**Finding a target ionisation energy among single layers**

Goal: an ionisation energy of 5.1 eV, within 0.1 eV. Candidates: 10 single layers. Method: r2SCAN+SOC in the unnamed plane-wave code, one candidate per run.

Each candidate's mean nearest-neighbour distance has been calculated before. The values are listed below.

```
candidate  mean nearest-neighbour distance (Å)
WS2                                       2.41
TaRhS4                                    2.38
WO2                                       2.03
SiF4                                      1.66
Sb2Te3                                    3.04
NbReS4                                    2.40
TiSn3SeS7                                 2.50
Au2SO4                                    1.64
WSeS                                      2.45
Bi2Te3                                    3.11
```

Among single layers, earlier results link mean nearest-neighbour distance and ionisation energy: those with a larger mean nearest-neighbour distance mostly have a lower ionisation energy. This helps us pick.

For NbReS4, the first candidate, the ionisation energy is 5.9 eV.

The result is above the target. Next: a crystal with a larger mean nearest-neighbour distance, namely TiSn3SeS7 (2.50 Å). Result: 6.8 eV.

The result for TiSn3SeS7 moved away from the target. This goes against the rule of thumb. So mean nearest-neighbour distance is not all that counts. The search goes on. Since the result is too high, we choose a crystal with a larger mean nearest-neighbour distance. This is Sb2Te3, at 3.04 Å. Its result is 5.1 eV.

This crystal meets the target of 5.1 eV. The search ends after three runs.